### Screening crystals that contain aluminium for a prescribed band gap

We search 12 crystals that contain aluminium for a band gap of 2.93 eV, allowing a tolerance of 0.10 eV. Each candidate is treated individually with VASP 6.6.1 at the optB86b-vdW level. Structural relaxation preceded the present calculations and was carried out with r2SCAN.

The mean atomic mass of each candidate, already known, is listed below.

```
candidate      structure  mean atomic mass (u)
Sc3Al3Ga5BN12       P31m                 30.97
Al5GaP6             P3m1                 32.54
Al3In2As3N2          R3m                 56.34
Al5GaAs6            P3m1                 54.51
LaNbAlPbO6        P4/nmm                 56.20
NaAlGe            P4/nmm                 40.87
Al5GaN6             P3m1                 24.06
Sc3AlIn2N6            Cm                 39.63
AlGa2SbAs2          Imm2                 73.01
Nb6AlPb             Pm-3                 98.95
Ta3Al5              Pmmm                 84.72
Al5GaSb6            P3m1                 77.93
```

Earlier results for crystals that contain aluminium show that those with a higher mean atomic mass mostly have a smaller band gap. This tendency guides the choice of candidates. Calculation of the band gap of Nb6AlPb, the first candidate, gives 0.00 eV. The value lies below the target. The next candidate, Al5GaP6, has a lower mean atomic mass of 32.54 u and gives 1.53 eV. This result is too low, so a crystal with a lower mean atomic mass is chosen next: Al5GaN6, with a mean atomic mass of 24.06 u. It gives 2.93 eV. Accordingly, this is the crystal in question, and the search ends here.